Wanted is the pressure at which the change in volume per atom of NiAg5Sn2 (Pmm2) comes to -7.28 %, give or take 0.30 %. The answer comes from calculations with LDA in VASP. Results can be obtained at 3, 6, 9 and 12 GPa only.

A first calculation at 3 GPa yields -2.28 %. At the extreme setting of the first run, the value is too high. This leaves settings on one side only. The search moves to 9 GPa. It gives -5.93 %. By a straight line through the last two results, the target lies at about 11.2 GPa. The nearest setting available is 12 GPa. There the result is -7.48 %. This meets the target of -7.28 %. The search took three runs.